Question: at which pressure does BiSe (rock salt) reach a density of 8.46 g/cm³, to within 0.02 g/cm³? The answer comes from PBE calculations run in ABINIT 10.8.3. We only have calculations at 0, 1, 2 and 3 GPa, so those are the settings to choose from.

At 1 GPa, the first result is 8.32 g/cm³. The value so far is too low. Since pressure raises the density, the next setting to try is 3 GPa, which gives 8.58 g/cm³. From the last two runs, a linear estimate gives roughly 2.1 GPa. The next run is at 2 GPa, the nearest available, and gives 8.45 g/cm³. That counts as a match for the target, and the search ends here after three runs.